Locating a chosen band gap among crystals that contain oxygen

This section searches 13 crystals that contain oxygen for a crystal with a band gap of 2.106 eV, to within 0.100 eV. Each candidate in turn is calculated in GPAW with LDA. For the structures themselves, a prior relaxation with PBEsol was used. Each candidate's mean atomic mass is known beforehand and appears in the table below.

```
candidate,mean atomic mass (u)
CaMgAl4O8 (F-43m),21
Ta2O5 (Pmmn),63
MgAl2O4 (R3m),20
ScBO3 (R-3c),21
Sr2ZnWO6 (P2_1/c),52
Zr2HfTaO8 (P-4m2),56
Zn2CdSn3O6 (Cm),58
GeSnO4 (C2),43
ZrHfO4 (I4_1/a),56
LuScAl2O6 (Imm2),37
CaV2O6 (C2/m),26
BaCdAs2O7 (P-1),47
SrCaHfSnO6 (F-43m),52
```

Within crystals that contain oxygen, earlier results show the band gap mostly falling as the mean atomic mass rises, so that a higher mean atomic mass points to a smaller band gap. This guides the selection.

We begin with ZrHfO4, which gives 4.175 eV. Being too high, the value points to a higher mean atomic mass. Accordingly, Ta2O5 (63 u) is calculated next, giving 2.074 eV. Here the target of 2.106 eV is met, and the crystal in question has been found after two runs.